Among 12 crystals of space group Imm2, one with a formation energy of -1.82 eV/atom, within 0.07 eV/atom, is sought. The formation energy is calculated for one candidate at a time at the PBEsol level with Quantum ESPRESSO. The mean nearest-neighbour distance of each candidate, as known from earlier calculations, is listed in the following table.

```
candidate	mean nearest-neighbour distance (Å)
AlGa2As2N	2.2148
ZrMoP2	2.4898
Ga2In3As3P2	2.4646
Sc2Al2GaAs5	2.4899
NaLaZr2O6	2.1401
Nb6AsP5	2.5238
Ga2In3SbAs4	2.5644
Sr2Ca2Sb2O	2.7490
Ga3AsP2	2.3685
ScAu7Pt	2.8038
BaSrRu2O6	2.1016
ScHfW2Mo2	2.7997
```

Earlier results for crystals of space group Imm2 show that a larger mean nearest-neighbour distance mostly goes with a higher formation energy, and this trend is used to guide the choice of candidates.

The first candidate, Ga2In3As3P2, yields a formation energy of -0.24 eV/atom.

As the result is too high, BaSrRu2O6 is calculated next, its mean nearest-neighbour distance of 2.1016 Å being smaller. It yields -1.86 eV/atom.

With this value, the target of -1.82 eV/atom is reached, and this crystal was taken as the answer after two runs.